This part searches for a value of the biaxial strain in the (0001) plane that brings the band gap of HgGeS (P3m1) to 0.408 eV. Results within 0.020 eV count as a match. The method is optB86b-vdW, and the program is VASP. Results can be computed for -2.4, -1.2, 0, +1.2 and +2.4 %, but not for any other setting.

I started at -1.2 %. This gives 0.523 eV. The first result is too high. It is not yet clear which way to go. To find out, a run at 0 % follows. It gives 0.409 eV. The target of 0.408 eV is met within the tolerance. The search took two runs.